A wanted density for AlB6N7 (Fmm2), reached by changing the pressure

At which pressure does the density of AlB6N7 (Fmm2) come to 2.55 g/cm³? The tolerance is 0.02 g/cm³. Runs are done with PBE+D3(BJ) in VASP. The choice is limited to 0, 1, 2 and 4 GPa. Runs at other settings are not possible.

The search starts at 2 GPa, which gives 2.51 g/cm³.

The result is too low. From physics, pressure raises the density. That points to 4 GPa as the next setting. 4 GPa gives 2.60 g/cm³. The target of 2.55 g/cm³ is not met by any setting. It lies between the results for 2 GPa and 4 GPa. Both miss the tolerance. 2 GPa gives the closest value, 2.51 g/cm³. Interpolation suggests about 2.9 GPa.